Search among crystals of space group P-6 that contain nitrogen for a set volume per atom

Among 11 crystals of space group P-6 that contain nitrogen, we look for a volume per atom of 11.7 Å³ within 0.1 Å³, calculating one candidate after another with PET-OMAD-S+D3(BJ) in UPET 0.3.1.

For every candidate, the mean atomic mass is known beforehand and given below.

```
candidate  mean atomic mass (u)
Ge3Sn3N8                   49.0
Si3Ge3N8                   29.6
Sc2AlB3N6                  19.4
AlGa2B3N6                  23.6
Zr3Ge3N8                   43.1
Ti3Si3N8                   24.3
Zr3Si3N8                   33.6
AlIn2B3N6                  31.1
Si3C3N8                    16.6
Hf3Ge3N8                   61.8
Hf3Si3N8                   52.3
```

Earlier results for crystals of space group P-6 that contain nitrogen show that those with a higher mean atomic mass mostly have a larger volume per atom. This guides the choice of candidates.

The first result, for Hf3Si3N8, is 13.1 Å³. This is too high, so the next candidate has a lower mean atomic mass: Zr3Ge3N8, with 43.1 u. It gives 14.3 Å³. With Zr3Ge3N8, the result moved away from the target despite its mean atomic mass. The mean atomic mass is therefore not all that counts, and we continue. To bring the value down, the next candidate has a lower mean atomic mass. This is Sc2AlB3N6 at 19.4 u, giving 11.5 Å³. A linear estimate from the last two results gives a mean atomic mass of about 21.1 u. The closest remaining candidate is AlGa2B3N6, at 23.6 u, which yields 11.8 Å³. With this, the crystal that was looked for is found.